## Screening of crystals that contain hydrogen for a given band gap

Calculations with r2SCAN+D3(BJ) in GPAW are made for one candidate at a time to find which of 11 crystals that contain hydrogen has a band gap of 2.67 eV to within 0.20 eV.

Earlier calculations give the following values of volume per atom for the candidates.

```
candidate,volume per atom (Å³)
NaH (rock salt),13.37
NaHF2 (R-3m),11.48
KNaH2 (P4/mmm),17.98
ScHO2 (Pnma),9.76
Ca2H2BrCl (P4mm),17.66
KMgBiH6 (P3m1),15.27
K3NaH4 (Pm-3m),19.95
ScHO2 (R-3m),9.93
HBr (P6_3/mmc),17.35
PbH9C3I (P2_1/m),12.86
CaAg2H2Cl2 (P4/mmm),20.39
```

Guiding rule, from earlier results for crystals that contain hydrogen: the volume per atom and the band gap mostly move in opposite directions, so a larger volume per atom points to a smaller band gap.

Starting with CaAg2H2Cl2, the calculated band gap is 0.00 eV.

The value falls short of the target. Next is KMgBiH6, which has a smaller volume per atom (15.27 Å³). Result: 2.75 eV.

The search ends here with this crystal. Total: two runs.